The question is which of 9 crystals that contain gallium has an effective electron mass of 0.410 mₑ, within 0.040 mₑ. The effective electron mass is calculated for one candidate at a time with OFR2 in VASP.

Values of the band gap from earlier calculations are available for all candidates and are collected below.

| candidate | structure | band gap (eV) |
|---|---|---|
| Na2AlGaS4 | I-4 | 3.33 |
| Ga3BP2N2 | P-4m2 | 0.30 |
| GaCd2AgSe4 | I-42m | 0.59 |
| AlGaAu2S4 | I-4 | 0.50 |
| Al2GaCd3As3Se3 | Cm | 1.06 |
| AlGaAg2O4 | P-3m1 | 1.14 |
| Nb2GaInO8 | P2 | 3.23 |
| AlGaAg2O4 | P-6m2 | 1.05 |
| NbGaO4 | P2/c | 3.16 |

Earlier results show a trend for crystals that contain gallium: those with a larger band gap mostly have a larger effective electron mass. Candidates are chosen with this in mind.

The first candidate is GaCd2AgSe4, with a calculated effective electron mass of 0.073 mₑ. Since the value falls short of the target, the next candidate should have a larger band gap. The calculation for AlGaAg2O4 (P-3m1), whose band gap is 1.14 eV, gives 0.389 mₑ. This satisfies the tolerance, so the crystal is the one sought. The search required two runs in total.